Which of 11 crystals of space group Aem2 has a volume per atom of 32.76 Å³, within 0.50 Å³? Candidates were calculated one at a time with PET-OMat-S in UPET 0.3.1. For all candidates the mean atomic mass was known in advance:

```
candidate   mean atomic mass (u)
CdAg2SiTe4                108.33
Zn2GeSnAs4                 77.72
GaAgTeS                    84.31
Cu2ZnSnS4                  54.93
In2HgTe4                  134.38
LiGaTeS                    59.08
CdCu2SiS4                  49.48
GaAuTeS                   106.59
Cu2ZnSnSe4                 78.38
MgGePb2N4                  70.92
GaCuTeS                    73.23
```

The candidates were ordered using earlier results for crystals of space group Aem2: in those, a higher mean atomic mass mostly meant a larger volume per atom.

1. The first candidate was GaAuTeS, with a volume per atom of 26.53 Å³.
2. Since the value fell short of the target, In2HgTe4, with its higher mean atomic mass of 134.38 u, was taken next, giving 37.54 Å³.
3. Since the value exceeded the target, CdAg2SiTe4, with its lower mean atomic mass of 108.33 u, was taken next, giving 32.81 Å³.

This crystal met the target within the tolerance, so the search ended here.